**Searching crystals that contain phosphorus for a target elastic constant C33**

Task: among 10 crystals that contain phosphorus, find one whose elastic constant C33 is 76.2 GPa, within 2.0 GPa. Candidates are computed one after another. We use SevenNet-l3i5 in SevenNet 0.13.0.

The table gives the volume per atom for each candidate. These values come from earlier calculations.

```
candidate    structure  volume per atom (Å³)
Cd2SiSnP4          I-4                23.948
In5As4P            R3m                29.015
Al3In2As3P2        R3m                24.711
Ga6InSb5P2         R3m                27.511
Ti2NbP2C          P3m1                13.784
In3AsP2           P3m1                27.452
CuGeP2           I-42d                19.151
InP               R-3m                27.053
Ga2AsP           I-42d                22.137
GaAlP2           P-4m2                20.821
```

The choice rests on earlier results for crystals that contain phosphorus. There, a larger volume per atom mostly comes with a lower elastic constant C33. The search begins with Ga2AsP. It gives 98.5 GPa. The result lies above the target. So we move to a larger volume per atom. Cd2SiSnP4, with 23.948 Å³, gives 75.3 GPa. This crystal meets the target of 76.2 GPa. The search stops here.